For ZnTe (zinc blende), the question is which shear strain between [110] and [001] yields a mean nearest-neighbour distance of 2.637 Å within 0.001 Å. Calculations with Stillinger-Weber, carried out in LAMMPS 22 Jul 2025, provide the answer. Calculations are available only at the following settings: 0, +1.2, +2.4 and +3.6 %.

A first calculation at 0 % gives a value of 2.642 Å. With the extreme setting already giving too high a value, the search can only proceed in one direction. The next run therefore uses +2.4 %, and the value it gives is 2.632 Å. From a linear estimate based on the last two runs, the target should lie near +1.2 %. A run at the nearest available setting, +1.2 %, gives 2.637 Å. That result is close enough to the target, so no further runs are needed. In total the search took three runs.